We want the pressure at which Ba2HgB2O6 (R-3m) has a volume per atom of 14.69 Å³, with a tolerance of 0.06 Å³. Each run is a PBE calculation in GPAW. Only the following settings can be used in a run: 0, 2.5, 5 and 7.5 GPa.

Starting at 7.5 GPa, the calculation gives 13.43 Å³. At this point the result is too low. It is known that pressure lowers the volume per atom. Applying this, the next setting is 2.5 GPa, and the run gives 14.18 Å³.

A linear estimate from the last two runs puts the target near -0.9 GPa. We use the closest available setting, 0 GPa. It gives 14.66 Å³. This lies within the tolerance around the target, and the search is complete after three runs.